Volume per atom of SiGe3Sn4 (P3m1) as a function of biaxial strain in the (0001) plane

Goal: find the biaxial strain in the (0001) plane at which the volume per atom of SiGe3Sn4 (P3m1) reaches 29.05 Å³, within 0.07 Å³. Calculations with GFN1-xTB in tblite. We can compute at -1.5, 0, +1.5 and +3 %, and at no setting in between.

Starting at 0 %: 28.09 Å³.

Current result: too low. Because stretching a crystal usually gives it more volume, +3 % is the setting to try next. The run gives 29.09 Å³.

That meets the target of 29.05 Å³ within tolerance. Search closed after two runs.